The question here is what biaxial strain in the (001) plane brings the minimum direct gap of SrSnO3 (Imma) to 3.21 eV, within 0.02 eV. Runs with HSE06@PBE in GPAW are used to find it. The geometries were not relaxed with the method used for the values here, but with PBE. Calculations exist at -1.5, -0.75, 0, +0.75 and +1.5 %. Settings in between were not run.

The first setting tried is 0 %, and the result is 3.12 eV. Since the value is too low and the direction is not yet known, a second run is made at -0.75 %. The result is 3.20 eV. This is within the tolerance, and the search ends after two runs.